To find the biaxial strain in the (0001) plane at which the mean nearest-neighbour distance of InBSbP (R3m) is 2.186 Å, within 0.002 Å, I ran a series of calculations with PBEsol in Quantum ESPRESSO. Bear in mind that the calculations can be set up at -1.5, 0, +1.5 and +3 % and at no other settings.

I started at +1.5 % and got 2.199 Å. Since the value was too high and stretching a crystal usually moves its atoms apart, the sensible next step was 0 %. It gave 2.187 Å. Since this lies within the tolerance, the search was complete after two runs.